We look for a crystal with a work function of 4.002 eV, allowing 0.100 eV, among 9 films with (100) faces. One candidate at a time is calculated with PBE in SIESTA. Values of the mean nearest-neighbour distance for all candidates, known from earlier calculations, are given here.

```
candidate	crystal structure	film	mean nearest-neighbour distance (Å)
Ba6Pd5Pb4O15(100)	–	10 Å, Pb at the surface	2.213
TiNbO4(100)	Cmmm	9.9 Å	1.938
Ba4Sr(100)	I4/m	5.4 Å	4.119
RbHg2(100)	Imma	8.0 Å	3.255
Ni3SiGe2(100)	–	8 Å, Si at the surface	2.349
SrPd2As2(100)	I4/mmm	6.7 Å	2.659
Ni2SiGe(100)	–	9 Å, Ge at the surface	2.355
TaNbSe8(100)	P422	6.0 Å	2.543
W3Mo2(100)	C2/m	6.5 Å	2.623
```

To choose among the candidates, we use what earlier results for films with (100) faces show: a larger mean nearest-neighbour distance mostly comes with a smaller work function.

The first calculation, for Ba4Sr(100), gives a work function of 0.660 eV. That is too low, so the next candidate has a smaller mean nearest-neighbour distance: W3Mo2(100), with 2.623 Å. It gives 3.959 eV. That is within the tolerance of the target, and this crystal is the one we wanted.